### A prescribed volume per atom for Hf5Al2C3 (R-3m) and the biaxial strain in the (0001) plane required to reach it

For Hf5Al2C3 (R-3m), the biaxial strain in the (0001) plane is sought at which the volume per atom amounts to 15.079 Å³, with a tolerance of 0.040 Å³. Calculations with PBE in VASP 6.6.1 serve to find it. The settings open to calculation are restricted to -3.6, -2.4, -1.2 and 0 %.

A value of 15.906 Å³ results from the first run, at 0 %. The value obtained so far is too high. Since stretching a crystal usually gives it more volume, the next run is made at -1.2 %, which gives 15.624 Å³. A straight line drawn through the last two points meets the target at about -3.5 %. The next run is carried out at the nearest available setting, -3.6 %, with the result 15.069 Å³. This value lies within the tolerance of the target, so the search is concluded after three runs.